To find the isotropic strain at which GaN (wurtzite) has a shortest interatomic distance of 1.912 Å (within 0.003 Å), I did a series of PBEsol runs with the unnamed code. I should mention that I'm limited to -3, -2.4, -1.8, -1.2, -0.6 and 0 %, and runs at any other setting aren't possible.

Starting at 0 %, I obtained 1.946 Å. Because stretching the lattice lengthens the bonds, a value that is too high tells you which side of the range to search. I therefore went to -1.2 % and got 1.923 Å. A straight line through the last two runs reaches the target at about -1.77 %. The nearest available setting is -1.8 %, which gave 1.911 Å. That falls within the tolerance, so no further runs were needed.

The table below gathers all of those runs, in the order they were made.

```json
[
  {"strain (%)": 0, "shortest distance (Å)": 1.946},
  {"strain (%)": -1.2, "shortest distance (Å)": 1.923},
  {"strain (%)": -1.8, "shortest distance (Å)": 1.911}
]
```